Among 10 crystals that contain sodium, one is sought whose volume per atom equals 23.593 Å³ to within 0.500 Å³. Calculations with PBEsol in Quantum ESPRESSO 7.5 are made for a single candidate at a time.

The table below lists the known mean atomic mass of each candidate.

```
candidate                  mean atomic mass (u)
NaAu2 (cubic Laves)                      138.98
NaLaPb2O6 (P4/mmm)                        67.23
NaO (P4_2/mnm)                            19.49
Na2LiCuTe2 (P-6m2)                        61.94
Na2Mn2AsP (P4mm)                          43.63
RbNaF2 (P4/mmm)                           36.61
Na2LiAlF6 (Fm-3m)                         19.39
NaBi (P4/mmm)                            115.98
NaGeI3 (cubic perovskite)                 95.26
NaAlGe (half-Heusler)                     40.87
```

Among crystals that contain sodium, a higher mean atomic mass has mostly gone with a larger volume per atom in earlier results. This trend is used to choose which candidate to try.

First to be calculated is NaAlGe, with a volume per atom of 20.905 Å³. With the value below the target, a candidate with a higher mean atomic mass is needed, and Na2LiCuTe2 (61.94 u) gives 23.738 Å³. That matches the target of 23.593 Å³ to within tolerance, so this crystal is the one sought, found after two runs.